The search covers 8 crystals of space group P3m1 that contain phosphorus and seeks a band gap of 0.550 eV, within 0.050 eV. Each step is one WC calculation in Elk 10.4.9. The geometries come from a prior relaxation with r2SCAN.

The table lists the known mean atomic mass of each candidate.

| candidate | mean atomic mass (u) |
|---|---|
| InB2As2P | 52.88 |
| AlInAsP | 61.92 |
| AlInP2 | 50.94 |
| In2AsP | 83.88 |
| AlInBiP | 95.44 |
| CsKSn2P2 | 78.56 |
| Al3AsP2 | 36.30 |
| AlInSbP | 73.63 |

In earlier results for crystals of space group P3m1 that contain phosphorus, mean atomic masses and band gaps mostly move in opposite directions. A higher mean atomic mass thus suggests a smaller band gap.

The first candidate is Al3AsP2. Its band gap comes out as 1.241 eV.

The result is above the target. A higher mean atomic mass is needed, so AlInAsP (61.92 u) comes next and gives 1.087 eV.

Since the value is too high, the next candidate has a higher mean atomic mass: CsKSn2P2, with 78.56 u. Result: 0.609 eV.

By a straight line through the last two points, the target lies near a mean atomic mass of 80.61 u. In2AsP, with 83.88 u, comes closest and gives 0.000 eV.

After four runs, the search ends without a match. The results so far and the rule that guided the search put the wanted mean atomic mass between 78.56 u and 83.88 u, but no untried candidate falls in that range. The closest result was that of CsKSn2P2, at 0.609 eV.